**Finding the pressure that gives CsCl (rock salt) the wanted maximum zone-centre phonon frequency without LO shift**

At which pressure does the maximum zone-centre phonon frequency without LO shift of CsCl (rock salt) reach 120.4 cm⁻¹, within 3.0 cm⁻¹? To answer this, we ran PBEsol calculations in VASP. We only have calculations at 0, 1.5, 3 and 6 GPa, so those are the settings to choose from.

Starting at 0 GPa, we get 98.3 cm⁻¹. At the end of the range, the first run gave a value that is too low. That leaves settings on one side only. Next is 3 GPa, which gives 136.7 cm⁻¹. From the last two runs, a linear estimate gives roughly 1.7 GPa. The next run is at 1.5 GPa, the nearest available, and gives 120.4 cm⁻¹. With 120.4 cm⁻¹ at 1.5 GPa, the target of 120.4 cm⁻¹ is met after three runs.